## Share of Na replaced by Ag required for a target density in Na2CO3 (P6_3/mmc)

The question addressed is at which share of Na replaced by Ag the density of Na2CO3 (P6_3/mmc) comes to 2.35 g/cm³, within 0.20 g/cm³. It is answered with MACE-MPA-0+D3(BJ) calculations in MACE 0.3.16. No settings other than 0, 25, 50, 75 and 100 % can be used for runs.

The first run, at 75 %, gives 4.76 g/cm³. The value exceeds the target. Since the direction is not known from a single run, a second run is made at 25 %, giving 3.25 g/cm³. As the last step fell short, the search continues in the same direction at 0 %, where 2.35 g/cm³ is found. The search is concluded after three runs. The setting 0 % gives 2.35 g/cm³, which meets the target of 2.35 g/cm³.